We searched for the biaxial strain in the (001) plane at which Cr2WMoN4 (Pmm2) had a mean nearest-neighbour distance of 2.100 Å, allowing a deviation of 0.001 Å. All runs used SevenNet-0 in SevenNet. We could only run calculations at -1.5, -0.75, 0, +0.75 and +1.5 %, so we limited the search to these settings.

At 0 %, the first calculation gave 2.112 Å.
At this point the value was too high. We knew that stretching a crystal usually moves its atoms apart, so we chose -0.75 % as the next setting, on the side that this pointed to. It gave 2.105 Å.
We drew a straight line through the last two results. It crossed the target at about -1.29 %, so we ran the nearest available setting, -1.5 %, and got 2.100 Å.
This met the target of 2.100 Å within the tolerance, so we stopped.